**Matching a required minimum direct gap across crystals that contain indium**

Using PBE in CP2K, we calculated the minimum direct gap for one candidate at a time in order to find which of 10 crystals that contain indium reaches 1.59 eV within 0.07 eV. All calculations were carried out on structures relaxed beforehand with PBEsol. The mean atomic mass, which is already known for every candidate, is listed below.

\begin{tabular}{lr}
\hline
candidate & mean atomic mass (u) \\
\hline
Al2In3Sb5 (Imm2) & 100.72 \\
AlInCu2O4 (R-3m) & 41.61 \\
Sc5In2N7 (I-4m2) & 39.46 \\
AlInO3 (R3c) & 37.96 \\
Al3Ga2InP6 (Pm) & 43.42 \\
ScIn3N4 (Pm) & 55.68 \\
Ga2InAs2P (I-4m2) & 72.51 \\
Cs2InAgF6 (Fm-3m) & 60.25 \\
AlGaIn2S6 (P-6m2) & 51.87 \\
Sc2InN3 (P3m1) & 41.13 \\
\hline
\end{tabular}

Earlier data for crystals that contain indium suggest that the mean atomic mass and the minimum direct gap vary in opposite directions: where the mean atomic mass is higher, the minimum direct gap is mostly smaller. The choice of candidates followed this pattern. Sc2InN3 was calculated first, with a minimum direct gap of 1.74 eV. With the result above the target, the search moved to Al3Ga2InP6, whose mean atomic mass is higher at 43.42 u, and obtained 1.56 eV. This crystal thus satisfies the target of 1.59 eV and concludes the search.